Identifying a crystal of suitable ionisation energy among films with (010) faces

The task is to identify which of 15 films with (010) faces reaches an ionisation energy of 4.66 eV within 0.10 eV. Calculations with PBE in SIESTA treat one candidate at a time. Before these calculations, all structures were relaxed with PBEsol.

Earlier calculations give the band gap of each candidate, listed in the following table.

```
candidate,crystal structure,film,band gap (eV)
YTaO4(010),P2/c,16.3 Å,4.090
Zn3CdO4(010),Cm,5.0 Å,1.500
Au2O3(010),Fdd2,12.8 Å,0.210
AlGa4SbAs4(010),Cm,6.1 Å,0.166
PdPtSe4(010),P2_1/c,5.9 Å,0.988
AlIn2Cu3O6(010),C2/m,4.7 Å,0.329
LaNbO4(010),C2/c,11.4 Å,3.578
TaNbO5(010),P2_1/m,7.7 Å,2.332
Al2Ga3AsP4(010),Cm,5.8 Å,0.377
Ga2S3(010),Cc,6.4 Å,2.070
SnSiO4(010),Cmmm,9.7 Å,1.303
Si2GeC(010),Cm,3.5 Å,0.891
YScN2(010),C2/m,8.3 Å,0.300
GaInAs2(010),Cm,4.1 Å,1.657
HfO2(010),P2_1/c,5.2 Å,2.266
```

Within films with (010) faces, earlier results link a larger band gap to a higher ionisation energy in most cases. The candidates are chosen accordingly. For YScN2(010), the first candidate, the calculation gives 2.47 eV. To raise the value, the next candidate is TaNbO5(010), with a larger band gap of 2.332 eV. Its result is 6.33 eV. A linear estimate from the last two results puts the target near a band gap of 1.453 eV. The nearest remaining candidate is Zn3CdO4(010) (1.500 eV), which yields 5.83 eV. Too high a value calls for a smaller band gap, so Al2Ga3AsP4(010) (0.377 eV) follows. It gives 5.34 eV. To bring the value down, the next candidate is AlIn2Cu3O6(010), with a smaller band gap of 0.329 eV. Its result is 4.14 eV. The search ends without a match. According to the results obtained and the rule guiding the search, the wanted crystal should have a band gap between 0.329 eV and 0.377 eV, yet no candidate still untried falls in this range. The nearest value, 4.14 eV, belongs to AlIn2Cu3O6(010).